Screening of crystals that contain copper for a target maximum zone-centre phonon frequency without LO shift

Sought: a crystal, out of 16 crystals that contain copper, whose maximum zone-centre phonon frequency without LO shift is within 10.00 cm⁻¹ of 326.08 cm⁻¹. Method: HSE06. Program: the unnamed code. One candidate per run.

Table: mean nearest-neighbour distance of the candidates, from earlier calculations.

| candidate | mean nearest-neighbour distance (Å) |
|---|---|
| CdCu2SiSe2S2 (Fmm2) | 2.283 |
| Al2Cu (I4/mcm) | 2.524 |
| TiCu3 (Fm-3m) | 2.560 |
| NbCu6Mo (P4/mmm) | 2.554 |
| Sr2NiCuP2 (P-6m2) | 2.594 |
| BaNiCu2 (R3m) | 2.592 |
| Al2CuAsS2 (I-4m2) | 2.330 |
| GaCuS2 (I-42d) | 2.301 |
| CoCuAgSn (Pmmm) | 2.632 |
| SrCuPdGe2 (I-4m2) | 2.678 |
| In2CuAgS4 (I-4) | 2.413 |
| Cu2SiS3 (Cmc2_1) | 2.175 |
| Cu2Rh (CdI2 type) | 2.573 |
| InCuAg2 (I4/mmm) | 2.885 |
| ScCuS2 (I-42d) | 2.379 |
| SrZnCuGe2 (I-4m2) | 2.691 |

Among crystals that contain copper, a larger mean nearest-neighbour distance mostly goes with a lower maximum zone-centre phonon frequency without LO shift, according to earlier results. The choice of the next candidate follows this trend.

1. The first candidate is TiCu3. Its maximum zone-centre phonon frequency without LO shift comes out as 267.13 cm⁻¹.
2. Too low. Moving to a smaller mean nearest-neighbour distance, In2CuAgS4 (2.413 Å) is calculated next and gives 326.94 cm⁻¹.

This crystal satisfies the tolerance for the target value 326.08 cm⁻¹, which ends the search after two runs.